## CaSe (rock salt): the biaxial strain in the (001) plane for a given volume per atom

This search looks for the biaxial strain in the (001) plane that gives CaSe (rock salt) a volume per atom of 24.95 Å³ ± 0.06 Å³. The runs are made with PBEsol in VASP. Results can be obtained at -1, 0, +1 and +2 % only.

The search begins at 0 %, which gives 25.36 Å³. So far the value is too high. It is known that stretching a crystal usually gives it more volume. This points to -1 % as the next setting. The result is 24.93 Å³. This lies within the tolerance. The search ends after two runs. For exactly 24.95 Å³, interpolation between the runs gives about -0.95 %.